At which strain along [110] under uniaxial stress does the volume per atom of Cs2PtCl6 (Fm-3m) reach 29.567 Å³, within 0.020 Å³? We answer this with PBEsol calculations in VASP. The available settings are -0.8, 0, +0.8 and +1.6 %. No other settings can be run.

At 0 %, the first run gives 29.442 Å³. The last result is too low, and stretching a crystal usually gives it more volume. The next setting is +0.8 %. It yields 29.559 Å³. That is close enough to 29.567 Å³. No further runs are needed.